Target: a density of 2.898 g/cm³, within 0.100 g/cm³. The candidates are 12 crystals that contain sodium. Their density is calculated one by one with PBE in Quantum ESPRESSO 7.5. The mean atomic mass needs no calculation here. The known values are listed below.

| candidate | structure | mean atomic mass (u) |
|---|---|---|
| NaLaZr2O6 | Pmma | 44.0 |
| Na2Te | antifluorite | 57.9 |
| Na2CaIN | P4/mmm | 45.4 |
| KNaPbPN | Pmm2 | 62.9 |
| RbNa2BO3 | Pmmn | 27.2 |
| NaCl | P6_3/mmc | 29.2 |
| Na2Li2Se3O | P3m1 | 39.1 |
| KNaNbSe2 | P3m1 | 62.6 |
| NaLiSb2F12 | R-3m | 31.3 |
| Na2LiScCl6 | Fm-3m | 31.1 |
| Na2ReMoO6 | R-3 | 42.4 |
| Na2LiSbI6 | P4/m | 93.6 |

Earlier results cover crystals that contain sodium. In them, a higher density usually accompanies a higher mean atomic mass. That trend guides which candidate comes next.

1. A first calculation for Na2Li2Se3O gives 3.166 g/cm³.
2. That is too high. The next candidate has a lower mean atomic mass. It is NaLiSb2F12, with a mean atomic mass of 31.3 u. It gives 2.964 g/cm³.

It matches the target of 2.898 g/cm³. The search stops after two runs.